The question is which pressure brings the lattice parameter a of WSnO5 (Pm) to 3.659 Å within 0.009 Å. I calculate this with PET-OMat-S in UPET. Runs were possible only at 0, 5, 10, 15 and 20 GPa, so the answer is limited to these settings.

The first run, at 0 GPa, gives 3.835 Å. So far the result is too high, and pressure usually shortens the lattice parameters. I therefore tried 10 GPa next and got 3.724 Å. The last two runs, joined by a straight line, point to about 15.9 GPa. I take 15 GPa as the nearest setting and obtain 3.681 Å. I move further in the same direction to 20 GPa, since the last step was not enough. This gives 3.654 Å. This falls within the tolerance, so I ended the search.